In this section, 10 crystals that contain aluminium were searched for one with an effective hole mass of 0.394 mₑ to within 0.020 mₑ. The runs were made one after another with LDA in SIESTA. Previous calculations supplied the minimum direct gap of all candidates, which are set out in the following table.

| candidate | structure | minimum direct gap (eV) |
|---|---|---|
| LiAlS2 | I-42d | 3.200 |
| Al2SeS | R3m | 2.354 |
| AlGa2N3 | P3m1 | 2.641 |
| AlGa2As2P | I-4m2 | 1.404 |
| Sc2AlInN4 | P3m1 | 1.964 |
| AlGaIn2N4 | R3m | 0.539 |
| SrZrAl2O6 | I-42m | 2.778 |
| AlBPN | P3m1 | 1.456 |
| Al2HgTe4 | I-4 | 1.430 |
| AlGaSbAs | P3m1 | 0.353 |

Among crystals that contain aluminium, a larger minimum direct gap had mostly gone with a larger effective hole mass in earlier results. The choice of candidates followed this trend. The first crystal calculated was AlGa2N3. Its effective hole mass came out at 0.498 mₑ. Too high a value led to Sc2AlInN4, whose minimum direct gap of 1.964 eV was smaller. The calculation gave 0.664 mₑ. The calculation for Sc2AlInN4 went against the rule of thumb and led away from the target. Evidently more than the minimum direct gap mattered. The search went on. Since the result was too high, the search moved to AlGa2As2P, a crystal with a smaller minimum direct gap of 1.404 eV. Its value was 0.173 mₑ. By a linear estimate through the last two results, the target lay at a minimum direct gap of about 1.656 eV. Of those not yet calculated, AlBPN, at 1.456 eV, came closest. It gave 0.404 mₑ. It was thus the crystal that had been looked for, with a result matching the target of 0.394 mₑ.